Finding the biaxial strain in the (0001) plane that gives Y2ScAlO6 (P-6m2) a chosen volume per atom

The biaxial strain in the (0001) plane is varied until the volume per atom of Y2ScAlO6 (P-6m2) comes to 13.03 Å³, within 0.01 Å³. The runs use PBE in Quantum ESPRESSO 7.5. The available settings are -0.5, 0, +0.5 and +1 %, and no others can be run.

The search starts at 0 %. The result is 12.90 Å³. The current result is too low, and stretching a crystal usually gives it more volume. The search therefore continues with +0.5 %, which gives 12.97 Å³. By a linear estimate from the last two runs, the target lies at about +0.93 %. The next run uses the nearest setting, +1 %, and gives 13.03 Å³. This is within the tolerance. The search is complete.